For SiO2 (P4_12_12), which share of Si replaced by Ge gives a lattice parameter c of 7.27 Å, to within 0.01 Å? Calculations with MACE-MPA-0, run in MACE, will tell us. The set of available settings is limited to 0, 25, 50, 75 and 100 %.

At 100 %, the first calculation gives 7.34 Å. At the extreme setting the value is too high. With no setting further out to try, the search has to continue on the opposite side, and 75 % is the next candidate. Its result is 7.27 Å. This result is close enough to the target, so no further runs are needed.